For Au2Bi (P6_3/mmc), the density depends on the pressure. This search finds the pressure that gives a density of 15.326 g/cm³, within 0.020 g/cm³. The calculations are done with r2SCAN in VASP. The available settings are limited to 0, 0.5, 1 and 1.5 GPa.

At 0.5 GPa, the first run gives 15.293 g/cm³. The current value is too low. It is known that pressure raises the density. The search therefore moves to 1 GPa, which gives 15.369 g/cm³. For 0.5 GPa and 1 GPa, the two results lie on opposite sides of 15.326 g/cm³. These settings are neighbours, so no setting in between can be tried. Neither result is within the tolerance. The closer one is 15.293 g/cm³, from 0.5 GPa. Linear interpolation gives an estimate of about 0.72 GPa.